The task: find the biaxial strain in the (11-20) plane that gives NaCNO (R3m) an in-plane stress of -0.85 GPa, within 0.20 GPa. We calculate with r2SCAN in VASP 6.6.1. Only a fixed set of settings is available: -2, -1, +1 and +2 %.

We begin with +2 %. This gives 1.54 GPa. Physics points the way here: more stretching needs more tensile stress. With the value too high, we pick -1 %. The result is -0.77 GPa. This lies within the tolerance of the target, so the search ends.